**Searching crystals that contain magnesium for a target effective hole mass**

Search among 12 crystals that contain magnesium for one with an effective hole mass of 0.29 mₑ, with a tolerance of 0.07 mₑ. The effective hole mass of each candidate is calculated in turn, with HSE06 in VASP. Previous calculations give these minimum direct gaps for the candidates.

| candidate | structure | minimum direct gap (eV) |
|---|---|---|
| MgPbP2 | I-42d | 1.15 |
| Mg2GaAgS4 | I-42m | 3.35 |
| MgHg2Te3 | P3m1 | 0.59 |
| MgNbVO6 | Cm | 4.17 |
| Mg5TeSe4 | I4/m | 2.45 |
| RbMg4As2P | P4/mmm | 2.05 |
| MgSnAsP | I2_12_12_1 | 1.71 |
| MgHgS2 | R-3m | 3.09 |
| Mg2AlCuSe4 | I-42m | 2.75 |
| Mg2AlCuS4 | I-42m | 3.52 |
| MgAlNO | Pmc2_1 | 4.65 |
| MgZrAlIr | F-43m | 2.03 |

Earlier results for crystals that contain magnesium show that those with a larger minimum direct gap mostly have a larger effective hole mass. This guides the choice among the candidates.

A first calculation on MgHgS2 returns 0.94 mₑ. The result lies above the target, so the search moves to a smaller minimum direct gap. MgZrAlIr, at 2.03 eV, gives 0.56 mₑ. The two most recent results, joined by a straight line, point to a minimum direct gap of roughly 1.28 eV. MgPbP2, with 1.15 eV, is the nearest remaining candidate, and its calculation gave 0.24 mₑ. This is the crystal we were looking for, so the search stops here.